This section determines the biaxial strain in the (001) plane at which Li6ZnO4 (P4_2/nmc) attains a minimum direct gap of 3.509 eV, within 0.007 eV, using PBE calculations carried out in VASP 6.6.1. Calculations are available at 0, +0.5, +1 and +1.5 % and at no other settings.

A first calculation is made at 0 % and returns 3.604 eV. The first run was placed at one end of the range of settings, and its result came out too high. Only settings on one side are left to try, so the search moves to +1 %, which gives 3.508 eV.

The target of 3.509 eV is thereby met within the tolerance, after two runs in all. By interpolation between the runs, a value of exactly 3.509 eV lies at about +0.990 %.